The minimum direct gap of crystals that contain aluminium and a search for a set value

We search 11 crystals that contain aluminium for a minimum direct gap of 3.912 eV, allowing 0.100 eV. One candidate at a time is calculated with PBEsol in VASP 6.6.1.

Before the search, the formation energy of each candidate is known from previous calculations, as listed below.

<table>
<tr><th>candidate</th><th>structure</th><th>formation energy (eV/atom)</th></tr>
<tr><td>AlPO4</td><td>I-4</td><td>-2.73</td></tr>
<tr><td>Al3InCd2O8</td><td>Cm</td><td>-2.17</td></tr>
<tr><td>LaAl2Bi5O12</td><td>Cm</td><td>-2.00</td></tr>
<tr><td>AlGaAg2O4</td><td>Pc</td><td>-1.56</td></tr>
<tr><td>TaAlO4</td><td>P2/c</td><td>-3.03</td></tr>
<tr><td>Al4As3P</td><td>P-43m</td><td>-0.47</td></tr>
<tr><td>TaAlN2O</td><td>C2/m</td><td>-1.49</td></tr>
<tr><td>AlInP2</td><td>F-43m</td><td>-0.36</td></tr>
<tr><td>InAlN2</td><td>Pmn2_1</td><td>-0.71</td></tr>
<tr><td>Al2In2AsP3</td><td>R3m</td><td>-0.34</td></tr>
<tr><td>AlIn3As3P</td><td>R3m</td><td>-0.25</td></tr>
</table>

Earlier results hold a useful trend for crystals that contain aluminium. Their minimum direct gaps mostly fall as their formation energies rise, so a higher formation energy points to a smaller minimum direct gap, and this guides the choice. We start with Al3InCd2O8 and obtain 1.252 eV. Too low, so we move to a lower formation energy. For TaAlO4, with -3.03 eV/atom, the result is 3.853 eV. That meets the tolerance. The search ends here after two runs.